My aim was to find the strain along [0001] under uniaxial stress for which the mean nearest-neighbour distance of TlFe3Te3 (P6_3/m) comes to 2.706 Å with an accuracy of 0.001 Å. I did this with PBE in VASP. My calculations are limited to the settings 0, +0.8, +1.6 and +2.4 %.

I began with a run at 0 %, which gave 2.713 Å.

Since I had started at one end of the range and the result was too high, I could only move in one direction. I chose +0.8 % next, and it gave 2.709 Å.

Using the last two runs for a linear estimate, I expected the target at roughly +1.40 %. At +1.6 %, the closest setting I had, the result was 2.705 Å.

Since this lies within the tolerance, I took it as the final result and stopped.